A density of 4.663 g/cm³, within 0.200 g/cm³, is sought among 11 crystals of space group C2/m that contain oxygen. Candidates are calculated one after another with AM05 in SIESTA.

Each candidate's mean atomic mass is known beforehand, as listed below.

```
candidate,mean atomic mass (u)
LaMg2NbO6,37.64
LaNbPb2O6,74.22
Li3Zn2SbO6,30.78
HfSi3O8,32.56
LaTaO4,63.98
Sc2Si2O7,23.46
Li3Hg2SbO6,53.31
Si3GeO8,23.74
MgSiO3,20.08
Hf5P5O2,89.94
Li3Cu2SbO6,30.47
```

The search was guided by earlier results for crystals of space group C2/m that contain oxygen. In these, the density is mostly higher where the mean atomic mass is higher. The search starts with Li3Hg2SbO6. The result is 7.484 g/cm³. This is too high. A crystal with a lower mean atomic mass is next. This is MgSiO3, with a mean atomic mass of 20.08 u. It gives 3.593 g/cm³. A straight line through the last two results puts the target at a mean atomic mass of about 29.22 u. Of the remaining candidates, Li3Cu2SbO6 comes nearest, with 30.47 u. It gives 5.117 g/cm³. The result is too high. The next crystal, Si3GeO8, has a lower mean atomic mass of 23.74 u. It yields 4.741 g/cm³. The crystal meets the condition. The search took four runs.